Crystals of space group I-4m2 that contain nitrogen: looking for a chosen maximum zone-centre phonon frequency without LO shift

The aim is to find, among 12 crystals of space group I-4m2 that contain nitrogen, one whose maximum zone-centre phonon frequency without LO shift is 576.8 cm⁻¹ to within 9.0 cm⁻¹. Each candidate is calculated in turn with PET-OMAD-S, using UPET. We already have the mean nearest-neighbour distance for all candidates from earlier calculations. Here they are:

| candidate | mean nearest-neighbour distance (Å) |
|---|---|
| ScAl2Ga4SbN8 | 1.961 |
| Al2InSbN2 | 2.103 |
| Al2InP2N | 2.202 |
| Mg4SbNCl2 | 2.398 |
| TiTa2NbN4 | 2.156 |
| Al2SbP2N | 2.204 |
| Mg4PNCl2 | 2.334 |
| Al2In2BN5 | 1.909 |
| Mg4AsNCl2 | 2.354 |
| La3Mo2N3O4 | 2.130 |
| TiAlN | 2.000 |
| AlIn2Sb2N | 2.444 |

Among crystals of space group I-4m2 that contain nitrogen, a larger mean nearest-neighbour distance has mostly gone with a lower maximum zone-centre phonon frequency without LO shift in earlier results. We use that to guide the choice.

Our first calculation is for ScAl2Ga4SbN8 and gives 661.4 cm⁻¹. Being too high, this points towards a larger mean nearest-neighbour distance. The candidate Al2InSbN2, with a mean nearest-neighbour distance of 2.103 Å, gives 582.8 cm⁻¹. So this is the one, and no further candidates need checking.